This search covers 10 crystals that contain niobium. The target is a minimum direct gap of 1.2 eV, within 0.1 eV. WC calculations in ABINIT are run for one candidate at a time. All calculations start from structures that PBE had already relaxed. The known mean atomic mass of each candidate is given in the following table.

| candidate | structure | mean atomic mass (u) |
|---|---|---|
| YTaNbAlO8 | P2 | 43.1 |
| NbGaO4 | Cmmm | 37.8 |
| LiNbSe3 | R3c | 67.4 |
| NaNbSe2 | P6_3/mmc | 68.5 |
| NaNbO2 | P6_3/mmc | 37.0 |
| LiNbO3 | R3c | 29.6 |
| Sr2NbAlO6 | P4/mmm | 39.1 |
| LiNbS3 | R3c | 39.2 |
| LiNbO3 | R-3c | 29.6 |
| NaNbS2 | P6_3/mmc | 45.0 |

For crystals that contain niobium, earlier results link the mean atomic mass and the minimum direct gap. Where the mean atomic mass is higher, the minimum direct gap is mostly smaller. This guides the selection.

The calculation for NbGaO4 comes first. It yields 1.5 eV.

The value is above the target. The next candidate needs a higher mean atomic mass. YTaNbAlO8 has 43.1 u and gives 3.5 eV.

Against the trend, YTaNbAlO8 gives a result further from the target. The search goes on, with mean atomic mass as a guide but not a rule. Since the result exceeds the target, NaNbSe2 is chosen next for its higher mean atomic mass of 68.5 u. Its value is 1.1 eV.

This crystal fulfils the target of 1.2 eV. The search is complete.